For 11 crystals that contain cobalt, the net spin moment per atom is computed one by one with r2SCAN using the unnamed plane-wave code, until a value of 1.11 μB within 0.04 μB is found. Structural relaxation was carried out in advance with PBEsol. The density of states near the Fermi level of each candidate is known from earlier calculations and is listed in the following table.

```
candidate            DOS within 0.2 eV of the Fermi level (states/eV per atom)
La2Co3 (Cmce)                                                            0.868
CoNi2Pt (Cmmm)                                                           0.820
ZnCoPb2S4 (P4/mmm)                                                       0.393
Co2Cu (P2/m)                                                             0.662
Al2Co3Au3 (Fmmm)                                                         0.446
Ti2Co2SiGe (P-6m2)                                                       0.674
TaCo2 (cubic Laves)                                                      0.811
FeCo3Ni3Ge (P4mm)                                                        0.654
FeCo2Ni3 (P4mm)                                                          0.826
Al2CoCu (P4/mmm)                                                         0.267
Co2Pd4Si3 (Amm2)                                                         0.405
```

In earlier results for crystals that contain cobalt, the density of states near the Fermi level and the net spin moment per atom mostly rise together: a higher density of states near the Fermi level is accompanied by a larger net spin moment per atom. The choice of candidates follows this trend.

1. The first candidate is Co2Cu, and its net spin moment per atom comes out as 1.23 μB.
2. As the value lies above the target, FeCo3Ni3Ge is selected, having a lower density of states near the Fermi level of 0.654 states/eV per atom. It gives 1.13 μB.

The search is ended here, since this crystal is the one sought. It was found after two runs.